### Finding the pressure at which Pb6SeS5 (C2/m) reaches a given band gap

The task is to determine at which pressure the band gap of Pb6SeS5 (C2/m) comes to 0.622 eV within 0.010 eV. Each run is an r2SCAN calculation in VASP. In this exercise the calculations can be carried out only at the settings 0, 1, 2 and 4 GPa, so the answer must be chosen from among these values.

The first run, at 2 GPa, gives 0.561 eV. This is too low, and a single run does not tell us which way to go, so we make a second run at 4 GPa. It gives 0.444 eV.

A linear estimate from the last two points puts the target at roughly 1.0 GPa, so the next run is at 1 GPa, the nearest setting we can use. It yields 0.621 eV. This meets the target: at 1 GPa the value is 0.621 eV, after three runs in all.

The table below lists all the runs described above, in the order in which they were made.

| pressure (GPa) | band gap (eV) |
|---|---|
| 2 | 0.561 |
| 4 | 0.444 |
| 1 | 0.621 |